Screening of single layers that contain oxygen for a target ionisation energy

Among 11 single layers that contain oxygen, we seek a crystal whose ionisation energy equals 3.722 eV to within 0.200 eV. Candidates are calculated one after the other with PBEsol, using VASP. The following table lists the candidates together with their band gap, taken from earlier calculations.

<table>
<tr><th>candidate</th><th>band gap (eV)</th></tr>
<tr><td>Cs2O</td><td>0.87</td></tr>
<tr><td>ZrMo2O8</td><td>3.26</td></tr>
<tr><td>TiO2</td><td>2.74</td></tr>
<tr><td>Pb4S3O</td><td>0.80</td></tr>
<tr><td>W2MoO6</td><td>1.23</td></tr>
<tr><td>Na2SnH6O6</td><td>3.97</td></tr>
<tr><td>CdPO3</td><td>1.50</td></tr>
<tr><td>WTeO</td><td>0.53</td></tr>
<tr><td>ZnMoTeO6</td><td>3.02</td></tr>
<tr><td>SbPO4</td><td>4.40</td></tr>
<tr><td>WO2</td><td>1.43</td></tr>
</table>

Among single layers that contain oxygen, a larger band gap has mostly gone with a higher ionisation energy in earlier results, and the choice is made accordingly. Starting with ZnMoTeO6, one obtains 7.851 eV. Too high a result calls for a smaller band gap. The candidate WTeO, at 0.53 eV, gives 3.842 eV. Since this crystal matches the target of 3.722 eV, the search concludes with it.